### Finding the pressure that gives Y2CuO4 (I4/mmm) a target change in volume per atom

This search asks which pressure gives Y2CuO4 (I4/mmm) a change in volume per atom of -3.875 %, within 0.200 %. The calculations are done with PET-OMat-S in UPET. Runs can be done at 2, 4, 6 and 8 GPa, but not at any setting in between or beyond.

A first calculation at 8 GPa yields -5.003 %.

The first run used the setting at one end of the range, and its value came out too low. That leaves only settings on one side, so the next run uses 6 GPa. It gives -3.881 %.

This lies within the tolerance, and we stop here after two runs.